The aim is to find the biaxial strain in the (10-10) plane that brings the mean nearest-neighbour distance of SiGe (P-6m2) to 2.366 Å, within 0.002 Å. This is done by a sequence of calculations with SevenNet-l3i5 in SevenNet 0.13.0. The settings open to calculation are restricted to -3.6, -2.4, -1.2 and 0 %.

The search is begun at -1.2 %, where 2.381 Å is obtained. Because the current result is too high and stretching a crystal usually moves its atoms apart, the search proceeds to -3.6 %. The value found there is 2.351 Å.

If the last two runs are joined by a straight line, the target is reached at about -2.4 %. The nearest setting that can be used is -2.4 %, where the value is 2.365 Å. This is within the tolerance, and the search ends.